## Finding the biaxial strain in the (001) plane that gives FeP (Pnma) a target maximum atomic spin moment

At which biaxial strain in the (001) plane does the maximum atomic spin moment of FeP (Pnma) come to 0.64 μB, within 0.01 μB? We answer this with calculations using PBEsol in the unnamed code. Runs are possible only at 0, +1.5, +3 and +4.5 %, and the search therefore stays within this set.

We begin with a run at 0 %. It gives 0.56 μB.

The first run uses the outermost setting and returns a value that is too low, so every remaining candidate lies on one side of it. The next run uses +1.5 % and gives 0.60 μB.

A linear estimate from the last two runs places the target near +3.0 %. We run at +3 %, the closest setting available, and obtain 0.64 μB.

This lies within the tolerance, and the search ends after three runs.